Our question: among 16 crystals that contain sulfur, which one has a formation energy of -0.253 eV/atom, to within 0.030 eV/atom? Each candidate is calculated separately with PET-OMat-S+D3(BJ) in UPET. Before we start, it helps to look at the volume per atom of each candidate, which is known from earlier calculations.

```
candidate         volume per atom (Å³)
ZrHfS4 (C2/m)                     21.7
AlIn3S6 (R3)                      20.7
CsGaS2 (C2/c)                     30.6
InSbS (C2/m)                      28.1
HfSn3S8 (C2/m)                    22.4
Cd3Hg3Te4S2 (Pm)                  31.7
MgCdHg2SeS3 (Pm)                  25.6
GaInS2 (P6_3mc)                   23.8
W2SeS3 (Pmm2)                     18.2
MnS2 (P-1)                        15.6
GaTlSeS (P-6m2)                   25.9
SnS2 (CdI2 type)                  22.6
WMoS4 (Cm)                        17.6
In4TeSe2S (R3m)                   29.8
Al6Se5S (Cm)                      24.0
In2SeS (P-6m2)                    27.9
```

When we look at earlier results for crystals that contain sulfur, a larger volume per atom tends to go with a higher formation energy. That gives us a sensible way to choose.

First up is In2SeS, for which we obtain -0.541 eV/atom.

To bring the value up toward the target, we try Cd3Hg3Te4S2, with a larger volume per atom of 31.7 Å³. The result is -0.255 eV/atom.

We are now close enough to the target of -0.253 eV/atom, and this crystal is the one we wanted.